# Finding a crystal with a given Debye temperature among crystals that contain iron

Which crystal has a Debye temperature of 387.22 K, within 5.00 K? There are 13 crystals that contain iron to choose from. We calculate the Debye temperature for one at a time, with EAM in LAMMPS. Earlier calculations give the mean nearest-neighbour distance of each candidate. They are listed below.

```
candidate          mean nearest-neighbour distance (Å)
FeCu (R-3m)                                      2.553
Fe4Pt (I4/mmm)                                   2.458
FePt (P4/mmm)                                    2.619
FeCoNiCu (Pmn2_1)                                2.494
Fe6Co6NiPt (P4mm)                                2.449
FeNi6Pt (Cmcm)                                   2.471
Fe4CoNi3 (R3m)                                   2.512
Fe2CoPt (Pmmm)                                   2.508
FeNi6Pt (Pmm2)                                   2.464
Fe2CoNi (Imm2)                                   2.512
FeNiPdPt (R3m)                                   2.559
Fe6Co5Ni (Pmmm)                                  2.455
FeCoNi2 (Pmm2)                                   2.504
```

Earlier results for crystals that contain iron show that those with a larger mean nearest-neighbour distance mostly have a lower Debye temperature. We use this to choose the next candidate.

1. Start with FeCu. Its Debye temperature is 299.66 K.
2. The result lies below the target. So we turn to FeNi6Pt (Cmcm), which has a smaller mean nearest-neighbour distance of 2.471 Å. Its value is 379.71 K.
3. Fit a straight line to the last two results. The target then lies at a mean nearest-neighbour distance of roughly 2.463 Å. So we take FeNi6Pt (Pmm2), whose mean nearest-neighbour distance is 2.464 Å. It gives 359.94 K.
4. The value for FeNi6Pt (Pmm2) went away from the target. The mean nearest-neighbour distance is clearly not the only factor. The search continues. We are too low. A crystal with a smaller mean nearest-neighbour distance should help. Fe6Co6NiPt has 2.449 Å and gives 390.40 K.

So this is the crystal we wanted. The search took four runs.